Finding the volume per atom that gives Rh (bcc) its target pressure

This memo tracks a search: for Rh (bcc), what volume per atom brings the pressure to 10.0 GPa within 1.0 GPa? Each run uses RPBE in the unnamed code. We can run the calculations at 13.606, 14.198, 14.79 and 15.381 Å³ and at no other settings.

First up is 13.606 Å³, giving 22.0 GPa. So far the result is too high. We know that a smaller volume means a higher pressure, so that points to 14.79 Å³ as the next setting. It gives 0.0 GPa.

A linear estimate from the last two points puts the target near 14.25 Å³, so we run the closest setting, 14.198 Å³, and get 9.7 GPa. The search ends here, since this is within the tolerance. Total: three runs.